For SnSb2Te4 (R-3m), the aim is to find the biaxial strain in the (0001) plane at which the density comes to 6.213 g/cm³ within 0.010 g/cm³. Calculations with rVV10, carried out in the unnamed code, settle the matter. The search is confined to the settings -2.4, -1.2, 0, +1.2 and +2.4 %, since these are the only ones at which a run can be made.

We begin at 0 %, where the calculation gives 6.076 g/cm³. It is known that stretching a crystal usually lowers its density. With the current value too low, this fixes the side on which the search must continue, and the run with −1.2 % returned 6.142 g/cm³. A linear estimate from the last two results places the target at about −2.5 %, so the next run is made at −2.4 %, the closest setting available, and gives 6.212 g/cm³. This meets the target 6.213 g/cm³ within the tolerance, which concludes the search after three runs.